Which of 13 crystals that contain titanium has a mean nearest-neighbour distance of 2.093 Å, within 0.030 Å? The mean nearest-neighbour distance is calculated with PBEsol in VASP, one candidate at a time. Each candidate's mean atomic mass is given below. It does not need to be calculated:

| candidate | mean atomic mass (u) |
|---|---|
| Ti2MoN3 (Immm) | 39.0 |
| Ti2P (P-62m) | 42.2 |
| LiTiPt2 (Heusler) | 111.2 |
| TiGe3O8 (P-4m2) | 32.8 |
| ZrTiSi2 (Pm) | 48.8 |
| Sr2ZrTiSe6 (P4/mmm) | 78.8 |
| Hf2TiNbO8 (Pmmm) | 52.1 |
| TiSe2 (Pbcn) | 68.6 |
| TiW2 (I4/mmm) | 138.5 |
| Ti2PdIrSi4 (Pm) | 63.3 |
| Ti2PtMoSi4 (Pm) | 62.4 |
| TiCo3Ir3Mo (P-4m2) | 112.2 |
| TiAlSi (Amm2) | 34.3 |

For crystals that contain titanium, the mean atomic mass and the mean nearest-neighbour distance mostly rise together in earlier results, with a higher mean atomic mass going with a larger mean nearest-neighbour distance. The choice below follows this. We start with Ti2PtMoSi4. Its mean nearest-neighbour distance comes out as 2.469 Å. That is too high, so the next candidate should have a lower mean atomic mass: TiGe3O8, with 32.8 u. It gives 1.732 Å. Drawing a straight line through the last two results gives a mean atomic mass of about 47.3 u. The closest remaining candidate is ZrTiSi2, at 48.8 u, which gives 2.527 Å. The last two results, joined by a straight line, point to a mean atomic mass of about 40.1 u. Of those left, Ti2MoN3 with 39.0 u is nearest. It yields 2.090 Å. Here the search ends, since this is the crystal we wanted.